Among 11 crystals of three elements, one with a minimum direct gap of 2.00 eV within 0.20 eV is sought. The calculations use LDA in GPAW 26.7.0, one candidate at a time.

Earlier calculations already provide volume per atom for all candidates, summarised in this table.

```
candidate     structure  volume per atom (Å³)
MgZnF4             Cmmm                  10.7
LuBO3              R-3c                  10.9
Mg5CdTe6             C2                  25.6
TiPI               P3m1                  22.2
Sc2InN3          I4/mmm                  11.3
TiCoBi     half-Heusler                  17.0
Ca2ZrO4          I4/mmm                  13.7
Hf2N2O           I4/mmm                  16.8
HfGeO3              R3m                  13.5
TiNiSi     half-Heusler                  13.6
HfPdSi     half-Heusler                  17.7
```

For crystals of three elements, earlier results indicate that minimum direct gap mostly falls where volume per atom is larger. The search uses this to pick candidates.

The first candidate is Mg5CdTe6, with a minimum direct gap of 1.15 eV. Too low. Next is TiPI, whose volume per atom of 22.2 Å³ is smaller, with a result of 0.67 eV. Contrary to the rule of thumb, the value for TiPI lies further off, so volume per atom does not settle everything. The search goes on from here. Since the result is too low, HfPdSi is chosen next for its smaller volume per atom of 17.7 Å³, and it gives 1.43 eV. From the last two results, a straight line points to a volume per atom of about 14.3 Å³. Closest to that is Ca2ZrO4, with 13.7 Å³, which gives 3.30 eV. Joining the last two results by a straight line gives a volume per atom of about 16.5 Å³. Hf2N2O, with 16.8 Å³, is nearest among those left and yields 2.11 eV. With this result the crystal that was looked for has been found.